Crystals of space group P-6m2 screened for elastic constant C13

The task is to find, among 10 crystals of space group P-6m2, one with an elastic constant C13 of 94.19 GPa, within 5.00 GPa. Candidates are calculated one by one with PBEsol in SIESTA. We start from earlier calculations of the volume per atom. The table gives it for every candidate.

| candidate | volume per atom (Å³) |
|---|---|
| TiMoN2 | 9.71 |
| Mg2TeSe | 23.52 |
| Sc2AlGaO6 | 10.70 |
| Sr2Y2P2C | 26.37 |
| MgZnNF | 11.92 |
| Ga2CO | 11.78 |
| CaPbP | 26.27 |
| RbBa2PCl2 | 34.34 |
| HfNbN2 | 10.92 |
| BaPbP | 31.24 |

Among crystals of space group P-6m2, those with a larger volume per atom mostly have a lower elastic constant C13. We use this trend to choose the next candidate.

The search begins with TiMoN2. The result is 146.82 GPa. Since the result is too high, the next choice is Mg2TeSe, with a larger volume per atom of 23.52 Å³. The calculation gives 28.58 GPa. This is too low. The next candidate should have a smaller volume per atom. MgZnNF, at 11.92 Å³, gives 56.65 GPa. The result is below the target, so we pick a crystal with a smaller volume per atom. This is Sc2AlGaO6, with 10.70 Å³. It yields 139.22 GPa. Too high. Next comes Ga2CO, whose volume per atom is larger at 11.78 Å³. Its result is 94.36 GPa. Its result meets the target of 94.19 GPa. This crystal is the answer.